For 9 crystals that contain bismuth, the formation energy is computed one by one with PBE using ABINIT, until a value of -2.0645 eV/atom within 0.1000 eV/atom is found. The following table gives the mean atomic mass, already known, for every candidate.

```
candidate            structure  mean atomic mass (u)
Al4In4Bi3As5              Imm2                  98.0
TiBiO3        cubic perovskite                  61.0
K3Bi                     Fm-3m                  81.6
GaTlBi2                 P4/mmm                 173.0
NaZrTiBiO6                  Cm                  46.7
GaBi                 NiAs type                 139.4
Ga4BiP3                  P-4m2                  72.6
Ba2TaBiO6                 C2/m                  76.1
Ti4Al2BiSb                Pmmm                  72.0
```

The choice is guided by earlier results for crystals that contain bismuth, in which the formation energy is mostly higher where the mean atomic mass is higher.

1. For Ti4Al2BiSb, the first candidate, a formation energy of -0.1782 eV/atom is calculated.
2. The value exceeds the target. Next, NaZrTiBiO6 is chosen for its lower mean atomic mass (46.7 u), and -2.4293 eV/atom is obtained.
3. By a straight line through the last two points, the target lies near a mean atomic mass of 50.8 u. TiBiO3, with 61.0 u, comes closest and gives -1.9421 eV/atom.

On the basis of the results obtained and the rule by which the search was guided, the wanted crystal is expected to have a mean atomic mass between 46.7 u and 61.0 u. No untried candidate falls within this range, and the search is therefore closed without a match. The closest result, -1.9421 eV/atom, was obtained for TiBiO3.